Which of the crystals of space group P4/mmm meets the elastic constant C33 target

The question is which of 12 crystals of space group P4/mmm reaches an elastic constant C33 of 230.5 GPa, within 10.0 GPa. Candidates are calculated one after another using PBE in VASP 6.6.1.

Earlier calculations give the volume per atom of every candidate:

| candidate | volume per atom (Å³) |
|---|---|
| Ba2InAgO4 | 19.17 |
| CuIr | 13.43 |
| SrLi4Te2Br2 | 30.09 |
| TaAl | 16.82 |
| SrLi4S2Br2 | 23.89 |
| SrHf2SnO6 | 14.16 |
| SnPbTeS | 30.67 |
| SrLi4Se2Br2 | 26.09 |
| Cd3SnTe4 | 29.69 |
| RbNaTa2O6 | 13.03 |
| CsHgIBr2 | 39.47 |
| ScInN2 | 12.34 |

The choice follows earlier results for crystals of space group P4/mmm: those with a larger volume per atom mostly have a lower elastic constant C33. A first calculation for Ba2InAgO4 gives 152.9 GPa. That is below the target, so the next candidate should have a smaller volume per atom: CuIr, whose volume per atom is 13.43 Å³. It gives 236.2 GPa. Close enough to 230.5 GPa, so this crystal is the one looked for.